The question here concerns BaCaTi2O6 (P4/mmm): what strain along [110] under uniaxial stress brings its volume per atom to 12.536 Å³, give or take 0.009 Å³? Calculations with CHGNet 0.3.0, carried out in the chgnet package, provide the answer. A run is possible at each of -1.6, -0.8, 0, +0.8 and +1.6 %, and these are the only settings we can use.

The search opens with a run at +0.8 %, and the result is 12.490 Å³. The result up to this point is too low. It is known that stretching a crystal usually gives it more volume, so the setting has to be shifted accordingly, and with +1.6 % the calculation gives 12.534 Å³. Since this is within the tolerance, no further runs are needed, and the search ends after two runs.